Take RuMoN2 (P3m1). Which pressure gives it a density of 10.07 g/cm³, to within 0.03 g/cm³? We'll find out by running PET-OMAD-S in UPET. We can't pick any setting we like. We can run at 0, 5, 10, 15 and 20 GPa, and only there.

At 0 GPa, the result is 9.45 g/cm³. That's our starting point.

So far the value is too low. We know that pressure raises the density. So the next setting is 10 GPa. It gives 9.79 g/cm³.

The straight line through the last two results reaches the target near 18.2 GPa. So next is 20 GPa, the closest we have. That gives 10.08 g/cm³.

This one is within the tolerance. So we are finished. It took three runs.